Finding the biaxial strain in its plane that gives GaInSeS (single layer) a target mean nearest-neighbour distance

This search asks at which biaxial strain in its plane the mean nearest-neighbour distance of GaInSeS (single layer) reaches 2.4240 Å, within 0.0005 Å. r2SCAN calculations in VASP answer it. Runs exist only at the following settings: -0.75, 0, +0.75 and +1.5 %.

The search begins at 0 %, which gives 2.4270 Å.
The value so far is too high. Since stretching a crystal usually moves its atoms apart, the search moves to -0.75 %, which gives 2.4242 Å.
This lies within the tolerance, so the search stops.